Searching crystals of four elements for a wanted band gap

We have 10 crystals of four elements. We want one whose band gap is 4.26 eV, give or take 0.10 eV. The band gap comes from LDA calculations in GPAW 26.7.0, one crystal after another. Geometry: relaxed with r2SCAN before the calculations shown here. The mean atomic mass is already known for each candidate. The table lists it.

| candidate | mean atomic mass (u) |
|---|---|
| MgZn5Se2S4 (P3m1) | 53.12 |
| HfTaPd2Si4 (Pm) | 85.58 |
| Ti2VWS8 (Cmm2) | 48.92 |
| La2Al4Cu3Ag3 (Amm2) | 75.00 |
| ZrHfSn2S8 (C2/m) | 63.63 |
| AlIn2As2N (I-4m2) | 70.08 |
| K2CaC2O6 (R-3m) | 21.66 |
| BaSrZr2O6 (Amm2) | 50.34 |
| Ge2Sb2Te3S2 (Cm) | 92.86 |
| ZnGa4CdO8 (F-43m) | 41.76 |

We use a trend from earlier results. In crystals of four elements, the band gap is mostly smaller when the mean atomic mass is higher.

1. We calculate ZrHfSn2S8 first. It gives 0.21 eV.
2. The result is below the target. Next: a crystal with a lower mean atomic mass, namely ZnGa4CdO8 (41.76 u). Result: 1.98 eV.
3. Too low. We move to a lower mean atomic mass and pick K2CaC2O6, whose mean atomic mass is 21.66 u. This gives 4.21 eV.

That matches the target. The search stops here.